We calculate the lattice parameter b of GaBN2 (Aem2) with rev-vdW-DF2 in VASP 6.6.1 at several values of the pressure, and stop when it reaches 5.744 Å within 0.020 Å. At present the workflow accepts just the settings 0, 1, 2 and 4 GPa.

Our first run uses 0 GPa and returns 6.211 Å.

The last run leaves the value too high. It is known that pressure usually shortens the lattice parameters. Accordingly, the next run takes 1 GPa, giving 6.061 Å.

The last two runs define a straight line that meets the target at roughly 3.1 GPa. We take 4 GPa, the nearest available setting, and obtain 5.758 Å.

The value is close enough to 5.744 Å, so no further runs follow.